The task is to locate the biaxial strain in the (0001) plane for which the volume per atom of GeSn (R3m) equals 29.607 Å³, with a tolerance of 0.060 Å³. All runs use PBEsol in the unnamed code. Because the runs were restricted to 0, +1, +2 and +3 %, intermediate settings are not considered here.

A first calculation is made at 0 % and gives 28.809 Å³.

Given that stretching a crystal usually gives it more volume, and that the present value is too low, the setting +2 % follows. Its result is 29.620 Å³.

That value is acceptable, and the search is complete.